### Setting strain along [100] under uniaxial stress so that Si5Ge3 (Cm) has the wanted volume per atom

Which strain along [100] under uniaxial stress gives Si5Ge3 (Cm) a volume per atom of 20.90 Å³, within 0.02 Å³? Each run is an LDA calculation in GPAW. Only the settings 0, +1, +2 and +3 % are open for runs.

First run at 0 %: 20.63 Å³. The last result is too low, and stretching a crystal usually gives it more volume. The next run therefore uses +2 % and gives 20.89 Å³. That is near enough to 20.90 Å³, so the search ends after two runs.